### Adjusting biaxial strain in the (0001) plane to reach a target mean nearest-neighbour distance in W2Mo2Se5S3 (P3m1)

For W2Mo2Se5S3 (P3m1), the biaxial strain in the (0001) plane is sought at which the mean nearest-neighbour distance equals 2.4518 Å to within 0.0010 Å. The calculations employ PET-OMAD-S+D3(BJ) and were run in UPET. Calculations can be carried out only at the following settings: -1.6, -0.8, 0, +0.8 and +1.6 %.

The initial run was made at 0 % and produced 2.4460 Å. It is established that stretching a crystal usually moves its atoms apart. Given that the value so far is too low, the next setting to examine is +1.6 %, and its result is 2.4567 Å.

On a straight-line estimate through the last two results, the target lies at about +0.87 %. The next run was therefore made at +0.8 %, the nearest possible setting, and gave 2.4513 Å. This value agrees with the target of 2.4518 Å within the tolerance, and the search ends here.